Which of these 10 crystals that contain tin reaches a minimum direct gap of 0.42 eV? A miss of up to 0.08 eV is allowed. We compute the minimum direct gap of one candidate after another, using PBEsol+D3 in SIESTA. The calculations used structures already relaxed with a different method, r2SCAN. The mean atomic mass is already known for every candidate. It is listed below.

| candidate | structure | mean atomic mass (u) |
|---|---|---|
| SiGeSn2O8 | Pmmm | 38.8 |
| ZnAg2SnS4 | Ama2 | 66.0 |
| MgAg2SnS4 | Ama2 | 60.9 |
| RbSn2As3O12 | R-3 | 41.1 |
| SiGe2SnO8 | C2/m | 35.0 |
| SnSiO4 | P2 | 35.1 |
| Ga8GeSnO16 | P-1 | 38.7 |
| RbSn2P3O12 | R-3 | 33.8 |
| K2SnCl6 | Fm-3m | 45.5 |
| ZnSnO2 | Pmmn | 54.0 |

Among crystals that contain tin, a higher mean atomic mass mostly goes with a smaller minimum direct gap. We use this to choose the next candidate. Our first choice is SiGe2SnO8. The calculation gives 1.71 eV. This is above the target. Next comes K2SnCl6, whose mean atomic mass is higher: 45.5 u. It gives 2.29 eV. Against the rule of thumb, K2SnCl6 takes us further from the target. The mean atomic mass is clearly not the only factor. We keep going. A higher mean atomic mass should bring the value down. So we try ZnAg2SnS4, at 66.0 u. The result is 0.16 eV. Drawing a straight line through the last two results suggests a mean atomic mass of about 63.5 u. Next is MgAg2SnS4, which comes nearest with 60.9 u. It returns 0.45 eV. This crystal meets the target of 0.42 eV. The search is complete.